### Locating the pressure at which Na2Cd3Te4 (P-43m) attains a required mean nearest-neighbour distance

At which pressure does the mean nearest-neighbour distance of Na2Cd3Te4 (P-43m) come to 2.857 Å within 0.002 Å? This was determined from a series of PBE+D3(BJ) calculations performed with SIESTA. Runs are available at 0, 0.5, 1 and 1.5 GPa and at no other settings.

The first run, at 1.5 GPa, gives 2.843 Å.

The current value is too low. As pressure usually brings the atoms closer together, the appropriate next setting is 1 GPa, and this yields 2.857 Å. As this falls within the tolerance, the search stops, having taken two runs in total.